For Ge3N4 (P31c), we searched for the share of Ge replaced by Si yielding a band gap of 4.65 eV within 0.10 eV, with each run calculated at the PW91 level in SIESTA 5.4.2. Structural relaxation preceded these calculations and was done with LDA. Runs can be carried out only at 0, 25, 66.7, 75 and 100 %, with no intermediate settings.

The first run, at 0 %, gives 2.54 eV. With the first run placed at one end of the range of settings and its result too low, all remaining candidates lie on a single side. Among them, 66.7 % comes next, and it gives 3.98 eV.

According to a linear estimate from the last two runs, the target is reached at about 97.7 %. At 100 %, the closest available setting, we find 4.68 eV. This agrees with the target of 4.65 eV within the tolerance, and the search therefore ends here.